At which biaxial strain in the (001) plane does the mean nearest-neighbour distance of SrLaGa8 (C2/m) reach 2.6964 Å, within 0.0005 Å? You answer this with PET-MAD-S 1.6 calculations in UPET. For this task, you pick your runs from 0, +0.5, +1 and +1.5 % and from nothing else.

You start at 0 % and obtain 2.6904 Å. So far the result is too low. We know that stretching a crystal usually moves its atoms apart. This tells us which side to search, and the next run uses +0.5 %, which gives 2.6930 Å.

A straight line through the last two runs reaches the target at about +1.15 %. The nearest available setting is +1 %, which gives 2.6965 Å. This lies within the tolerance, so the search stops.